At which biaxial strain in the (001) plane does the mean nearest-neighbour distance of GaIn3N4 (Pm) come to 2.079 Å, within 0.001 Å? Calculations with PBE in CP2K answer this. The settings that can be run are -1.5, -0.75, 0, +0.75 and +1.5 %, and nothing in between.

At 0 %, the first run gives 2.084 Å.

So far the result is too high, and it is known that stretching a crystal usually moves its atoms apart. The search therefore continues with −1.5 % and obtains 2.073 Å.

The last two runs, joined by a straight line, point to about −0.68 %. At −0.75 %, the nearest setting available, the result is 2.079 Å.

The target of 2.079 Å is now met within the tolerance, and the search is complete.